Suppose we need the density of NiPd2PtSi4 (Pm) to be 8.60 g/cm³, to within 0.01 g/cm³. At which pressure does that happen? Calculations with PET-MAD-S 1.6 in UPET can tell us. Before you choose, check which settings are available. The calculations exist only for 0, 1.5, 3, 4.5 and 6 GPa.

To begin, a run at 0 GPa yields 8.49 g/cm³. So far the value is too low. Since pressure raises the density, the next setting should lie on the side this points to, so we try 1.5 GPa. It gives 8.57 g/cm³. We are moving the right way but have not arrived. A run further on, at 3 GPa, gives 8.64 g/cm³. No setting gives a result within the tolerance. The two neighbours 1.5 GPa and 3 GPa have results on either side of the target of 8.60 g/cm³, and 1.5 GPa is the closer of them with 8.57 g/cm³. A straight line between the two results would meet the target at about 2.1 GPa.